Which of 9 crystals of space group P-6m2 has a minimum direct gap of 1.50 eV, within 0.05 eV? To answer this, we run LDA calculations in SIESTA, one candidate at a time.

Each candidate's volume per atom is known from earlier calculations. The values are as follows.

| candidate | volume per atom (Å³) |
|---|---|
| WMoTe4 | 24.129 |
| LiBiO2 | 15.517 |
| SiSn | 26.579 |
| CdZnS2 | 20.920 |
| CuAgBi2O4 | 17.500 |
| Mg5CdO6 | 11.770 |
| WMoSe4 | 19.634 |
| GaInSe2 | 25.520 |
| WMoS4 | 16.862 |

The choice follows a trend from earlier results. In crystals of space group P-6m2, the minimum direct gap is mostly smaller when the volume per atom is larger. We begin the search with SiSn. Its minimum direct gap comes out as 0.24 eV. Because the result is too low, we move to a smaller volume per atom and choose LiBiO2 (15.517 Å³). Its result is 1.47 eV. This matches 1.50 eV within the tolerance, so the search ends here after two runs.